We look for the biaxial strain in the (0001) plane at which the in-plane stress of ZrPCl (P3m1) equals 2.928 GPa, allowing a tolerance of 0.300 GPa. The answer comes from calculations with LDA in the unnamed code. Keep in mind that runs exist only for -2.4, -1.2, +1.2 and +2.4 %, so the answer must be one of these settings.

At +1.2 %, the starting point, the result is 1.517 GPa. The value so far is too low. Since more stretching needs more tensile stress, the next setting to try is +2.4 %, which gives 2.899 GPa. This is within the tolerance, so the search ends here.